## Search over biaxial strain in the (010) plane for a target volume per atom in Zr2HfTiO8 (C222)

Task for Zr2HfTiO8 (C222): tune the biaxial strain in the (010) plane until the volume per atom hits 13.264 Å³, within 0.030 Å³. All runs use PBEsol in VASP 6.6.1. The setup allows runs at -3, -1.5, 0, +1.5 and +3 % and at no other settings.

At 0 % the calculation returns 13.379 Å³. So far the value is too high, and stretching a crystal usually gives it more volume. This points to -3 % as the next setting. It gives 13.135 Å³. A straight line through the last two runs reaches the target at about -1.4 %. The nearest available setting is -1.5 %, and it gives 13.256 Å³. This meets the target of 13.264 Å³, so no further runs are needed.

The following table collects the runs above in chronological order.

| strain (%) | volume per atom (Å³) |
|---|---|
| 0 | 13.379 |
| -3 | 13.135 |
| -1.5 | 13.256 |